A minimum direct gap of 1.908 eV, within 0.060 eV, is looked for among 11 sheets that contain selenium. Candidates are calculated singly with PBEsol+D3(BJ) in SIESTA. The mean nearest-neighbour distance of each candidate, known from earlier calculations, is listed in the table below.

| candidate | form | mean nearest-neighbour distance (Å) |
|---|---|---|
| HgPbTeSe | 2 layers | 2.7958 |
| BiSbTe2Se | 3 layers | 2.9740 |
| SnSe2 | single layer | 2.7239 |
| Bi2Se3 | 3 layers | 2.8954 |
| In4TeSe2S | single layer | 2.6329 |
| SnSeS | single layer | 2.6260 |
| BiSbSe3 | single layer | 2.8609 |
| Ga2In2TeSe3 | 2 layers | 2.5350 |
| GaSe | parallel, Se over Se | 2.4467 |
| Sb2As2Te5Se | single layer | 2.8525 |
| GaInSe2 | single layer | 2.5579 |

Among sheets that contain selenium, a larger mean nearest-neighbour distance has mostly been found together with a smaller minimum direct gap in earlier results. The choice of the next candidate was guided by this.

A first calculation for BiSbSe3 yields 1.149 eV. The value lies below the target, and a candidate with a smaller mean nearest-neighbour distance is taken: SnSeS (2.6260 Å), which gives 0.894 eV. The rule of thumb is not followed by SnSeS, whose result lies further from the target. Other factors than the mean nearest-neighbour distance must play a part, and the search is continued. With the result below the target, Ga2In2TeSe3 is calculated next, as its mean nearest-neighbour distance of 2.5350 Å is smaller. This yields 1.015 eV. With the result below the target, GaSe is calculated next, as its mean nearest-neighbour distance of 2.4467 Å is smaller. This yields 1.931 eV. The search is complete at this point. The crystal sought is this one, found after four runs.